Using PBEsol in GPAW 26.7.0, we searched for the pressure at which the density of Sc2AlP3 (P-6m2) equalled 3.407 g/cm³ within 0.010 g/cm³. Only 0, 2.5, 5 and 10 GPa were open to calculation, so the answer had to be chosen from among these values.

A first run was made at 0 GPa. It gave 3.261 g/cm³.

Given a value that was too low, and given that pressure raises the density, the search moved to 5 GPa. The calculation returned 3.413 g/cm³.

This fell within the tolerance, so the search was complete after two runs.

Interpolated between the runs, the value of 3.407 g/cm³ itself corresponded to about 4.80 GPa.